We look among 13 crystals that contain boron for one whose minimum direct gap is 4.4 eV, to within 0.1 eV. Each candidate is calculated separately with PBEsol in Quantum ESPRESSO. From earlier calculations, the formation energy of each candidate is already known:

| candidate | structure | formation energy (eV/atom) |
|---|---|---|
| SnPbB2O6 | R-3 | -2.038 |
| BP | zinc blende | -0.444 |
| B6P | R-3m | -0.291 |
| GaBP2 | P-4m2 | -0.206 |
| B8PN7 | Pm | -0.990 |
| Sc3BN4 | Pm | -1.395 |
| Al3GaB2N6 | P31m | -1.100 |
| Sc2GaBN4 | Pm | -1.166 |
| ScInBN3 | Cm | -0.675 |
| GePbB2O6 | R-3 | -2.024 |
| Si2BP | I-42d | -0.182 |
| B5As2P3 | C2 | -0.269 |
| NaCdBO3 | C2/c | -1.833 |

The choice is guided by earlier results for crystals that contain boron, in which a higher formation energy mostly meant a smaller minimum direct gap.

The first crystal calculated is GaBP2. Result: 0.6 eV.

The value falls short. A lower formation energy should help, so GePbB2O6, at -2.024 eV/atom. It gives 4.3 eV.

This is the crystal that was sought, with a value matching 4.4 eV.